### Looking among crystals of space group P4mm that contain oxygen for one with the wanted mean nearest-neighbour distance

Using SevenNet-l3i5 in SevenNet 0.13.0, the mean nearest-neighbour distance of 14 crystals of space group P4mm that contain oxygen is calculated one at a time until one comes to 1.884 Å, within 0.010 Å. For every candidate the mean atomic mass is already available, as shown in the following table.

```
candidate  mean atomic mass (u)
PbTiO3                       61
InCuO2                       53
YbZrWO6                      60
SrTiO3                       37
MgTiO3                       24
CrMoO6                       30
ZnCuSn2O4                    54
ZrHfPb2O6                    78
SrZrO3                       45
Sr2ZrTiO6                    41
Mg2HfTiO6                    37
HfPbO3                       87
SrCaTi2O6                    32
NaSc2NbO6                    30
```

For crystals of space group P4mm that contain oxygen, earlier results suggest that the mean atomic mass and the mean nearest-neighbour distance mostly rise together: a higher mean atomic mass tends to mean a larger mean nearest-neighbour distance. I chose the candidates with this in mind.

1. The first candidate was HfPbO3, with a mean nearest-neighbour distance of 2.155 Å.
2. That is too high, so the next candidate has a lower mean atomic mass: SrZrO3, with 45 u. It gave 2.193 Å.
3. The result for SrZrO3 did not follow the rule of thumb and moved away from the target. The mean atomic mass is clearly not the only thing that matters, so I kept going. Since the result is above the target, I moved to a lower mean atomic mass and took MgTiO3 (24 u), which gave 1.891 Å.

Since that is close enough to 1.884 Å, this crystal is the one the search was meant to find, and the search ends after three runs.